The question is at which share of S replaced by N the lattice parameter c of ScS (rock salt) reaches 4.535 Å, within 0.040 Å. I answered it with PBE calculations in Quantum ESPRESSO 7.5. The settings available are 0, 33.3, 66.7 and 100 %. No other values can be run.

At 33.3 % the result is 5.014 Å. Too high, but a single run doesn't show the trend. A second run at 66.7 % gives 4.870 Å. Moving on in the same direction, to 100 %, gives 4.510 Å. That is within the tolerance, so the search stops here.